Among 13 crystals that contain gallium, one is sought whose minimum direct gap is 0.37 eV, within 0.05 eV. Each candidate is calculated in turn, using vdW-DF-C09 in SIESTA.

The following table collects known values. It lists the mean nearest-neighbour distance of each candidate, as found in earlier calculations.

```
candidate   structure  mean nearest-neighbour distance (Å)
Ga2TeSe        P6_3mc                                 2.52
GaInCu2O4       P-3m1                                 1.91
Ga6SbAsP4        C222                                 2.42
AlGaSe5           I-4                                 2.49
Ga2SeS          P-6m2                                 2.42
Ga3AlAs4        P-43m                                 2.47
Y2GaInO6        P-3m1                                 2.18
GaAlAs2           R3m                                 2.47
GaSe              R3m                                 2.47
LiGaO2       P6_3/mmc                                 1.85
ScGaCu2O4        P2/m                                 1.90
Ga2In2AsP3        R3m                                 2.44
GaIn4P5           I-4                                 2.48
```

Earlier work on crystals that contain gallium gives a rule. A larger mean nearest-neighbour distance mostly means a smaller minimum direct gap. The search follows this rule. The search starts with LiGaO2. It gives 2.73 eV. The result is too high. The next candidate is Ga2TeSe, with a larger mean nearest-neighbour distance of 2.52 Å. It gives 0.35 eV. So this crystal meets the target of 0.37 eV. The search stops.